At which biaxial strain in its plane does the mean nearest-neighbour distance of MoTeSe (single layer) come to 2.598 Å, within 0.001 Å? Calculations with PBEsol in VASP answer this. Results are available for -1.5, -0.75, 0, +0.75 and +1.5 %, and nowhere in between.

The search opens with a run at 0 %, which gives 2.594 Å. The value so far is too low. Since stretching a crystal usually moves its atoms apart, the next run uses +0.75 %, which gives 2.598 Å. This is within the tolerance, so the search ends here.